The task: find the pressure at which Ba2HfO4 (I4/mmm) has a mean nearest-neighbour distance of 2.196 Å, within 0.004 Å. We use PBE in Quantum ESPRESSO 7.5 for each run. Pick from 0, 4, 8 and 12 GPa. Those are the only settings we can run.

We start at 0 GPa. The result is 2.268 Å. The last value was too high. Since pressure usually brings the atoms closer together, the right move is toward 8 GPa. The result there is 2.217 Å. The linear estimate from the last two runs is about 11.3 GPa. The nearest setting is 12 GPa. There we get 2.197 Å. This is close enough to the target of 2.196 Å, and we stop after three runs.

The following table sums up the runs. Rows follow the order in which they were made.

```
pressure (GPa)  mean nearest-neighbour distance (Å)
0                                             2.268
8                                             2.217
12                                            2.197
```